Mean nearest-neighbour distance of WS2 (P6_3/mmc) as a function of biaxial strain in the (0001) plane

Target: a mean nearest-neighbour distance of 2.410 Å for WS2 (P6_3/mmc), within 0.002 Å. Setting: biaxial strain in the (0001) plane. Method: LDA in SIESTA 5.4.2. For this, the options are -3, -1.5, 0, +1.5 and +3 %, with nothing outside that list.

First up is 0 %, giving 2.394 Å.

The value so far is too low. Since stretching a crystal usually moves its atoms apart, the next run uses +3 %, which gives 2.414 Å.

One result is on each side of the target, at 0 % and +3 %. The run at +1.5 % in between comes out at 2.404 Å.

The search ends without a match. The target of 2.410 Å falls between the results for the neighbouring settings +1.5 % and +3 %, and both miss the tolerance. +3 % comes closest with 2.414 Å. Interpolating linearly puts the target at roughly +2.4 %.